## Screening of crystals that contain copper by density

This section looks for a density of 8.604 g/cm³, to within 0.200 g/cm³, among 13 crystals that contain copper. The density of each candidate is computed separately with PBEsol in VASP.

For all candidates, the mean atomic mass is known in advance:

\begin{tabular}{lrr}
\hline
candidate & structure & mean atomic mass (u) \\
\hline
GaCuF4 & R-3m & 34.9 \\
InNi2Cu & I4/mmm & 73.9 \\
SrLaCuO4 & I4mm & 50.6 \\
MgCuNF & P3m1 & 30.2 \\
Co9Cu5 & Amm2 & 60.6 \\
Ga2CuSiN4 & P-6m2 & 35.9 \\
Ta2CuO6 & Cmmm & 57.9 \\
Al2Co2NiCu & P-4m2 & 49.0 \\
La2YCu3O6 & C2/m & 54.4 \\
Nb7Cu6 & R-3m & 79.4 \\
CoCuPt & Imm2 & 105.9 \\
FeCuO2 & C2/m & 37.8 \\
GaCuTeSe & Cc & 85.0 \\
\hline
\end{tabular}

For crystals that contain copper, earlier results indicate that the density is mostly higher where the mean atomic mass is higher. The choice of candidates follows this. A first calculation for CoCuPt gives 14.136 g/cm³. The value is too high, so we turn to Co9Cu5, whose mean atomic mass is lower at 60.6 u. Its result is 9.401 g/cm³. From a straight line through the two latest results, the target corresponds to a mean atomic mass of roughly 53.0 u. Among the remaining crystals, La2YCu3O6 (54.4 u) is closest. Its result is 5.387 g/cm³. Joining the last two results by a straight line gives about 59.4 u as the mean atomic mass for the target. Ta2CuO6, with 57.9 u, is nearest among those left and gives 8.468 g/cm³. This crystal meets the target of 8.604 g/cm³ within the tolerance, and the search stops.